For ZrO2 (P4_2/nmc), we seek the strain along [110] under uniaxial stress at which the mean nearest-neighbour distance comes to 2.0799 Å within 0.0005 Å, using PET-MAD-S 1.6 calculations in UPET. Calculations are available only at 0, +1, +2 and +3 %, so the answer must be chosen from these settings.

The first run, at 0 %, gives 2.0708 Å. Because stretching a crystal usually moves its atoms apart, a value that is too low calls for a move to +2 %. That setting gives 2.0772 Å. A linear estimate from the last two results puts the target at about +2.8 %, so the run is made at +3 %, the closest setting available, and gives 2.0799 Å. With 2.0799 Å at +3 %, the target of 2.0799 Å is met after three runs.